Tuning the band gap of AlPO4 (P2_1) by biaxial strain in the (010) plane

For AlPO4 (P2_1), the biaxial strain in the (010) plane is sought at which the band gap equals 5.407 eV to within 0.008 eV. The runs use PBE+D4 in VASP. The geometries come from an earlier relaxation with PBE. Calculations can be done at -3, -1.5, 0, +1.5 and +3 % and at no other setting.

The first value, obtained at 0 %, is 5.444 eV. This is too high, and one run does not show which way to go, so a second run is made at +3 %. It gives 5.356 eV. A straight line through the two latest results crosses the target near +1.3 %. The closest available setting is +1.5 %, and it yields 5.408 eV. The result lies close enough to 5.407 eV, so the search stops after three runs.